**Finding the biaxial strain in the (11-20) plane that sets the minimum direct gap of Ca2PI (R-3m)**

This search looks for the biaxial strain in the (11-20) plane at which the minimum direct gap of Ca2PI (R-3m) comes to 2.303 eV, within 0.008 eV. Each run uses mBJ in VASP. Before these calculations, the structures had been relaxed with PBEsol. Only the values -2.4, -1.6, -0.8 and 0 % can be sampled in the calculations.

A first run at 0 % yields 2.466 eV.

Run one used the outermost setting, and the value came out too high. The remaining settings are all on one side. The search moved to -1.6 %. This run gave 2.357 eV.

The last two runs, joined by a straight line, point to about -2.39 %. At -2.4 %, the nearest available setting, the result is 2.299 eV.

This meets the target of 2.303 eV within the tolerance. The search ends.